Using VASP at the PBE level, we search for the biaxial strain in the (10-10) plane that brings the volume per atom of FeAg (R-3m) to 15.351 Å³ within 0.020 Å³. We considered exclusively the values -0.8, 0, +0.8 and +1.6 %.

Starting from 0 %, the result is 15.087 Å³.

Physical reasoning sets the next step: stretching a crystal usually gives it more volume. As the value is too low, the search continues at +1.6 % and obtains 15.339 Å³. Agreement with the target of 15.351 Å³ is within the tolerance, which concludes the search after two runs.